**Screening of crystals that contain gallium for a set band gap**

This search looks among 13 crystals that contain gallium for a band gap of 1.710 eV, within 0.070 eV, calculating one candidate at a time with HSE06@PBE in GPAW. Before these calculations, all structures were relaxed with PBE. The table lists the mean atomic mass of each candidate, which is already known.

```
candidate	structure	mean atomic mass (u)
Al3Ga3In2N8	P-4	39
K3GaP2	C2/c	41
AlGa3Sb2P2	Fmm2	68
YAlGa2N4	Cm	39
Al3Ga3AsP5	P1	43
Al2GaB3As6	Cm	50
ZnGa2Te4	I-4	102
Ga2Tl2Te3Se	Cmmm	126
AlGa2In3P6	P31m	58
Al5GaN6	Cm	24
Ga2InN3	Imm2	49
Ga8SbP7	Cm	56
GaIn2BP4	P-4m2	54
```

Among crystals that contain gallium, a higher mean atomic mass has mostly gone with a smaller band gap in earlier results. The search uses this as a guide. First, Al5GaN6 is calculated, giving 4.891 eV. ZnGa2Te4 follows, as its mean atomic mass of 102 u is higher and the last result was too high. The result is 1.674 eV. With the target of 1.710 eV met within the tolerance, this crystal is the one that was looked for.